# Selecting one of the crystals that contain caesium by its mean nearest-neighbour distance

The aim was to find, among 11 crystals that contain caesium, a crystal whose mean nearest-neighbour distance is 2.78 Å to within 0.04 Å. Each candidate was calculated separately using PBE+D3 in SIESTA. The mean atomic mass of each candidate is already known and is listed below.

| candidate | mean atomic mass (u) |
|---|---|
| CsNaF2 (P4/mmm) | 48.47 |
| Cs2BaSnBr5Cl (Amm2) | 95.68 |
| Cs2InCuI6 (Fm-3m) | 120.56 |
| CsKF2 (P4/mmm) | 52.50 |
| CsRb6Na5O12 (Pmm2) | 39.69 |
| CsRb3Na2O6 (Pmm2) | 44.27 |
| CsAgF2 (P4/mmm) | 69.69 |
| CsRbF2 (P4/mmm) | 64.09 |
| Cs3RbGa4S8 (C2) | 63.72 |
| CsCdCl3 (cubic perovskite) | 70.33 |
| CsCdF3 (cubic perovskite) | 60.46 |

As a guide, earlier results for crystals that contain caesium suggest that a higher mean atomic mass usually goes with a larger mean nearest-neighbour distance, and candidates are chosen on that basis.

The calculation for Cs2BaSnBr5Cl, the first candidate, gives 3.08 Å.

Since the result is above the target, I chose a crystal with a lower mean atomic mass, namely CsAgF2 (69.69 u), which gave 2.79 Å.

The result agrees with 2.78 Å, which identifies this crystal as the one sought.